### Which of the crystals of three elements has the wanted effective hole mass

Which of 10 crystals of three elements has an effective hole mass of 1.47 mₑ, within 0.05 mₑ? The effective hole mass is calculated for one candidate at a time, with r2SCAN+D3(BJ) in VASP. The structures used here were relaxed with PBE before these calculations were made. Earlier calculations report the band gap for all candidates. The values are collected in the following table.

```
candidate  structure  band gap (eV)
RbAu3O2        P-3m1          2.105
Cd6HgTe7         R3m          0.596
Bi2SeO2       I4/mmm          0.739
Ga5As4P          R3m          0.811
AlGa3O6           R3          3.695
RbAg3O2        P-3m1          1.501
RbLi3O2        P-3m1          2.302
Al4SbAs3          Cm          1.384
Zn6HgTe7         R3m          0.819
Mg6HgTe7         R3m          1.127
```

We choose candidates using a trend in earlier results for crystals of three elements. In these, the effective hole mass is mostly larger when the band gap is larger.

Al4SbAs3 is the first candidate. It gives 0.25 mₑ.

Too low. A crystal with a larger band gap is next. RbAu3O2 has 2.105 eV and gives 0.66 mₑ.

A linear estimate from the last two results gives a band gap of about 3.529 eV. The closest remaining candidate is AlGa3O6, at 3.695 eV. It gives 1.50 mₑ.

This is the crystal we were looking for. No more candidates are needed.